Finding a target Fermi velocity among crystals of space group I-4m2

The task was to find a crystal with a Fermi velocity of 11.710 ×10⁵ m/s, within 0.400 ×10⁵ m/s, among 13 crystals of space group I-4m2. Calculations used PBE in FLEUR, one crystal after another.

The table below lists the known mean atomic mass of each candidate.

```
candidate	mean atomic mass (u)
FeCoPt2	126.23
FeCoNi2	58.04
NbAl2Ni	51.39
SnPb	162.95
GaPb	138.46
NbNiSi2	51.94
InSi	71.45
MnFePd2	80.91
GaSb	95.74
AlNiAu	94.21
AlNiCu	49.74
GePb	139.91
FeCoPd2	81.90
```

The choice followed earlier results for crystals of space group I-4m2. In these, the Fermi velocity was mostly higher where the mean atomic mass was higher.

First came FeCoPd2. Its Fermi velocity was 2.624 ×10⁵ m/s. Below the target. A crystal with a higher mean atomic mass was needed. We took SnPb (162.95 u), which gave 11.540 ×10⁵ m/s. SnPb met the target with 11.540 ×10⁵ m/s. We stopped after two runs.